## Setting the net spin moment per atom of MnFe2CoB2 (Cm) through the biaxial strain in the (001) plane

The question is at which biaxial strain in the (001) plane the net spin moment per atom of MnFe2CoB2 (Cm) reaches 0.892 μB, within 0.004 μB. I answer it with PBE calculations in Quantum ESPRESSO 7.5. Keep in mind that the setup allows -1.6, -0.8, 0, +0.8 and +1.6 % and nothing else.

Starting at +1.6 %, I get a value of 0.968 μB. The first run was made at an extreme of the available settings, and the value obtained was too high. Only the settings on one side therefore remain, and +0.8 % is taken next. It gives 0.944 μB. A straight line through the last two results points to about -0.93 %. I run -0.8 %, the closest setting available, and it gives 0.901 μB. The step helps but falls short, so -1.6 % is next. It gives 0.879 μB. Although 0.892 μB falls between the results for the neighbouring settings -1.6 % and -0.8 %, neither of them comes within the tolerance, so the search ends without a match. Of the two, -0.8 % comes closest with 0.901 μB, and interpolating linearly between them puts the target near -1.13 %.